Here we're looking for the thickness of a film with (110) faces that gives ScN (rock salt) an electron affinity of 3.101 eV, within 0.030 eV. The calculations are done with PBE in VASP. Keep in mind that the choices are 6.4, 9.6, 12.8 and 16 Å. We can't do a run at any other setting.

Our first run is at 6.4 Å, and it comes out at 2.520 eV.

Too low on the first try, and that was at the end of the range, so there is nothing further in that direction. We go to 12.8 Å, which comes out at 3.114 eV. So we're within the tolerance, and that ends the search.